The question is which of 12 crystals of space group I4/mmm reaches a maximum atomic spin moment of 4.4 μB to within 0.2 μB. Candidates are calculated one after another with PBE in CP2K 2026.2. Geometries were taken from a prior relaxation with PBEsol.

The table below lists the density of states near the Fermi level of each candidate, taken from earlier calculations.

```
candidate,DOS within 0.2 eV of the Fermi level (states/eV per atom)
SrCo2P2,0.653
BaMn2Sb2,0.816
Nb2Cr2C3,0.937
KFe2As2,0.765
MnAu2,0.298
SrFe2Bi2,0.492
CaCo2As2,0.524
TiAu2,0.549
NbRu2N3,0.780
CrNi3,1.112
Ni2Cu,1.341
Fe2PdPt,0.624
```

Earlier work on crystals of space group I4/mmm shows that a higher density of states near the Fermi level is mostly found together with a smaller maximum atomic spin moment, and this is used to direct the search.

The search starts with Ni2Cu, which gives 0.5 μB. Too low. Moving to a lower density of states near the Fermi level, the search takes Fe2PdPt, whose density of states near the Fermi level is 0.624 states/eV per atom, and obtains 3.0 μB. The result falls short of the target. The next candidate therefore has a lower density of states near the Fermi level: MnAu2 (0.298 states/eV per atom), which gives 4.3 μB. This crystal is therefore the one sought, and no further candidates are examined.